**Reaching a chosen elastic constant C12 in TaP (I4_1md) by adjusting pressure**

At which pressure does the elastic constant C12 of TaP (I4_1md) reach 210.0 GPa, within 3.0 GPa? To answer this, calculations with PBEsol in VASP 6.6.1 are run at several settings. In answering it, we can draw only on calculations at 0, 2, 4 and 8 GPa, the settings at which runs are possible.

A first calculation at 0 GPa returns 184.0 GPa. With the first setting at the end of the range giving a value that is too low, there is only one direction left in which to look. The search therefore continues with 2 GPa, which yields 192.2 GPa. Drawing a straight line through the two latest results, we expect the target near 6.3 GPa. We therefore run at 8 GPa, the closest setting available, and obtain 216.8 GPa. With the target enclosed by the runs at 2 GPa and 8 GPa, the next choice is 4 GPa, between these two settings. There the result is 200.5 GPa. Between the neighbouring settings 4 GPa and 8 GPa the result passes the target of 210.0 GPa, but neither of them lands within the tolerance. The search therefore stops here, with 8 GPa as the closest setting at 216.8 GPa. Drawing a straight line between the two results, one would expect to hit the target at about 6.3 GPa.

For reference, every run discussed so far is collected in the following table, in the order in which it was carried out.

```
pressure (GPa),C12 (GPa)
0,184.0
2,192.2
8,216.8
4,200.5
```